# Setting the strain along [001] under uniaxial stress to match a wanted volume per atom for Zr3HfO8 (P1)

Goal of this workflow: a volume per atom of 12.13 Å³ (within 0.02 Å³) for Zr3HfO8 (P1), reached by adjusting the strain along [001] under uniaxial stress. Each run is a MACE-MPA-0+D3(BJ) calculation in MACE. The settings available for a run are -3, -1.5, 0, +1.5 and +3 %, and nothing in between.

To begin, we calculate at −3 %. The result is 11.72 Å³. We know that stretching a crystal usually gives it more volume. With the current value too low, the workflow steps to 0 % and obtains 11.96 Å³. A linear estimate from the last two runs suggests +2.1 %. The nearest setting on offer is +1.5 %, and it gives 12.05 Å³. From the last two runs, a linear estimate lands at about +2.8 %. The closest setting we have is +3 %. There the value is 12.13 Å³. The result falls within the tolerance, which completes the search.